Band gap of WS2 (P6_3/mmc) as a function of biaxial strain in the (0001) plane

Runs in Quantum ESPRESSO with r2SCAN are used to find the biaxial strain in the (0001) plane at which the band gap of WS2 (P6_3/mmc) comes to 0.69 eV, to within 0.02 eV. The structures used here were relaxed in advance at the PBE+D3(BJ) level. The choice is restricted to -1.5, 0, +1.5 and +3 %.

A first run is made at 0 %. It gives 0.98 eV. The value is above the target. With only one run the direction is unclear, so +3 % is tried next, giving 0.68 eV.

This lies close enough to the target of 0.69 eV, and the search stops after two runs. Interpolated between runs, the value would be exactly 0.69 eV at about +2.90 %.